Screening of crystals that contain silicon for a target minimum direct gap

Which of 13 crystals that contain silicon has a minimum direct gap of 7.378 eV, within 0.200 eV? The minimum direct gap is calculated with HSE06 in the unnamed code, one candidate at a time. Structural relaxation preceded these calculations and used LDA.

For each candidate, the mean atomic mass is already available:

| candidate | structure | mean atomic mass (u) |
|---|---|---|
| SiCO4 | P-6m2 | 17.35 |
| Si2Ge3Sn | P3m1 | 65.46 |
| Ti3SiC4 | P-43m | 27.47 |
| TiSiC2 | P6_3mc | 24.99 |
| YNbSiGeO8 | I-4m2 | 34.21 |
| MgIn2SiO6 | I4/m | 37.80 |
| SiGe | zinc blende | 50.36 |
| ZrSiC2 | P6_3mc | 35.83 |
| Si3Ge | P2/m | 39.22 |
| SiGeO4 | P-6m2 | 27.45 |
| Si11Sn | R3 | 35.64 |
| ZrSiGe2O8 | C2/m | 32.71 |
| SnSiO4 | P-6m2 | 35.13 |

Earlier results for crystals that contain silicon show that those with a higher mean atomic mass mostly have a smaller minimum direct gap. This guides the choice among the candidates.

For the first candidate, SiGe, the minimum direct gap comes out as 2.840 eV. Since the value lies below the target, TiSiC2 is chosen next for its lower mean atomic mass of 24.99 u. It yields 1.648 eV. For TiSiC2, the result moved the wrong way. The mean atomic mass is therefore not the only guide. To raise the result, a crystal with a lower mean atomic mass is taken: SiCO4 (17.35 u). Its result is 7.409 eV. This is the crystal that was looked for, and the search stops here.